**La4Zr3O12 (R-3): finding the right share of Zr replaced by Si for a target volume per atom**

This search looks for the share of Zr replaced by Si that brings the volume per atom of La4Zr3O12 (R-3) to 10.9 Å³ (tolerance 0.1 Å³). Calculations use r2SCAN in VASP 6.6.1. The available settings are limited to 0, 33.3, 66.7 and 100 %, and the answer must be sought among these.

Run 1 at 33.3 % gives 12.7 Å³. Above target. A second run at 100 % should show the direction. It gives 10.9 Å³. Good enough. At 100 % the result is 10.9 Å³, so we stop here after two runs.